We ask at which share of As replaced by P the maximum zone-centre vibration frequency of BAs (wurtzite) reaches 707.73 cm⁻¹, within 4.00 cm⁻¹. GFN1-xTB calculations in tblite answer this. Calculations are available only at 0, 25, 50, 75 and 100 %.

At 75 %, the result is 767.54 cm⁻¹.

The value lies above the target. A second run, at 25 %, gives 728.85 cm⁻¹ and shows the direction.

The last step went the right way but not far enough. The next run, at 0 %, gives 709.57 cm⁻¹.

It matches the target of 707.73 cm⁻¹ within the tolerance. No further runs are needed.